**Searching crystals of three elements for a wanted effective electron mass**

I am looking for a crystal among 12 crystals of three elements whose effective electron mass is 0.352 mₑ, within 0.020 mₑ. Each candidate is calculated in turn with AM05 in SIESTA 5.4.2.

Earlier calculations already give the minimum direct gap for every candidate. These values are collected in the following table.

<table>
<tr><th>candidate</th><th>minimum direct gap (eV)</th></tr>
<tr><td>CdSiAs2 (I-42d)</td><td>0.62</td></tr>
<tr><td>Ga3AlN4 (P3m1)</td><td>2.34</td></tr>
<tr><td>CsGeBr3 (cubic perovskite)</td><td>0.50</td></tr>
<tr><td>Ca3ZnO4 (Cmmm)</td><td>3.06</td></tr>
<tr><td>Zn2HgS3 (P3m1)</td><td>0.84</td></tr>
<tr><td>ScGaO3 (R3c)</td><td>3.79</td></tr>
<tr><td>SnSiO4 (Pnc2)</td><td>2.13</td></tr>
<tr><td>PbSb2O6 (P-31m)</td><td>2.24</td></tr>
<tr><td>Zn5CdO6 (Cm)</td><td>0.61</td></tr>
<tr><td>Al2In3As5 (I-4m2)</td><td>0.40</td></tr>
<tr><td>BaSrH4 (P4/mmm)</td><td>1.00</td></tr>
<tr><td>Y3CCl5 (P-62m)</td><td>0.91</td></tr>
</table>

For crystals of three elements, those whose minimum direct gap is larger have mostly had an effective electron mass that is larger as well, according to earlier results. That guides which candidate comes next.

CdSiAs2 is calculated first and gives 0.051 mₑ. The value falls short, so I move to Ca3ZnO4, where the minimum direct gap is larger (3.06 eV). It gives 0.335 mₑ. The search is complete after two runs, since this crystal is the one that was looked for.